**Which of the crystals of three elements has the required longitudinal speed of sound**

Our task is to find, among 12 crystals of three elements, a crystal whose longitudinal speed of sound equals 5.4 km/s within 0.1 km/s. Calculations with PET-MAD-S 1.6 in UPET are carried out for one candidate at a time.

For each candidate, the mean nearest-neighbour distance has already been calculated. The table gives these values.

\begin{tabular}{lr}
\hline
candidate & mean nearest-neighbour distance (Å) \\
\hline
MgCu2Se2 (P-4m2) & 2.518 \\
Hf2SiC (Pmn2\_1) & 2.358 \\
Th3ScAs4 (Pm-3m) & 2.958 \\
InB2P3 (R3) & 2.070 \\
In5Sb2As3 (Cm) & 2.681 \\
AlGa4Sb5 (R3m) & 2.659 \\
Ta4RuOs3 (C2) & 2.698 \\
Ta3WC2 (P3m1) & 2.166 \\
La2BiTe (I4\_1/amd) & 3.278 \\
Al4GaAs5 (I-4) & 2.458 \\
ZrTaSi2 (Cmmm) & 2.618 \\
SiSnPb (P3m1) & 2.698 \\
\hline
\end{tabular}

For crystals of three elements, earlier results indicate that the longitudinal speed of sound is mostly lower where the mean nearest-neighbour distance is larger. The choice of candidate is guided accordingly.

The first calculation, for Th3ScAs4, yields a longitudinal speed of sound of 4.5 km/s.

Since the value is too low, the next candidate should have a smaller mean nearest-neighbour distance. We choose AlGa4Sb5 (2.659 Å), which gives 4.1 km/s.

Contrary to the guide, the value for AlGa4Sb5 departs from the target. The mean nearest-neighbour distance does not account for everything, and the search is continued. Since the value is too low, the next candidate should have a smaller mean nearest-neighbour distance. We choose InB2P3 (2.070 Å), which gives 6.5 km/s.

From a linear estimate based on the last two results, the target should lie at a mean nearest-neighbour distance of about 2.340 Å. The nearest candidate left is Hf2SiC (2.358 Å), which gives 5.0 km/s.

Assuming a straight-line relation between the last two results, we arrive at a mean nearest-neighbour distance of about 2.281 Å. Taking Ta3WC2, at 2.166 Å the nearest remaining, we find 5.3 km/s.

The target is met by Ta3WC2, at 5.3 km/s. In all, five runs were needed.